This study searches for the biaxial strain in the (100) plane that brings the in-plane stress of ZnAlInTe2S2 (C2) to -0.95 GPa, to within 0.09 GPa, using r2SCAN calculations in VASP. Runs can be performed at -1.6, -0.8, +0.8 and +1.6 %, and at no settings in between.

The first run, at +0.8 %, gives 0.42 GPa.

At this point the result is too high. It is known that more stretching needs more tensile stress. This points the search toward -1.6 %, where the value is -0.94 GPa.

The value is close enough to the target, and the search ends after two runs.